This search varies the biaxial strain in the (001) plane for Li2O (antifluorite). The target is a volume per atom of 8.41 Å³, give or take 0.01 Å³. The calculations use rigid-ion Morse in LAMMPS 22 Jul 2025. Runs are possible only at 0, +1.2, +2.4 and +3.6 %.

At 0 %, the first run yields 8.24 Å³. The value so far is too low. We know that stretching a crystal usually gives it more volume. This points to +2.4 % as the next setting. It gives 8.41 Å³. The result lies within the tolerance. No further runs are needed.